Exercise: which of 13 films with (010) faces that contain silicon has a density of states near the Fermi level of 0.621 states/eV per atom, within 0.020 states/eV per atom? The density of states near the Fermi level is calculated with PBEsol in GPAW, one candidate at a time.

From earlier calculations, the candidates have the following values of mean nearest-neighbour distance.

| candidate | crystal structure | film | mean nearest-neighbour distance (Å) |
|---|---|---|---|
| Si4GeC(010) | Imm2 | 3.7 Å | 2.207 |
| NbWSi2Ge2(010) | Cm | 9.8 Å | 2.601 |
| CoNiSiGe(010) | Pmc2_1 | 5.8 Å | 2.247 |
| NiPdSiGe(010) | P2_1/m | 5.2 Å | 2.303 |
| ZrTiSi2(010) | P2_1/m | 5.5 Å | 2.488 |
| TaW3Si8(010) | Cmmm | 7.9 Å | 2.536 |
| Ba3Al2Si2(010) | Immm | 5.0 Å | 2.803 |
| Zr3Ru2WSi3(010) | Amm2 | 17.7 Å | 2.557 |
| Sc2Pt3Si2(010) | – | 9 Å, Sc at the surface | 2.529 |
| LuScPt3Si2(010) | – | 9 Å, Lu at the surface | 2.531 |
| TiMoSi2(010) | P-6m2 | 5.8 Å | 2.478 |
| TiSiGe(010) | Fdd2 | 10.8 Å | 2.575 |
| TiNbSi4(010) | P2_1/m | 7.1 Å | 2.465 |

For films with (010) faces that contain silicon, earlier results show that those with a larger mean nearest-neighbour distance mostly have a higher density of states near the Fermi level, so the choice follows mean nearest-neighbour distance.

The first candidate is TiSiGe(010), with a density of states near the Fermi level of 0.661 states/eV per atom.

This is too high, so a crystal with a smaller mean nearest-neighbour distance comes next: TaW3Si8(010), with a mean nearest-neighbour distance of 2.536 Å. It gives 0.614 states/eV per atom.

This is the crystal sought, found after two runs.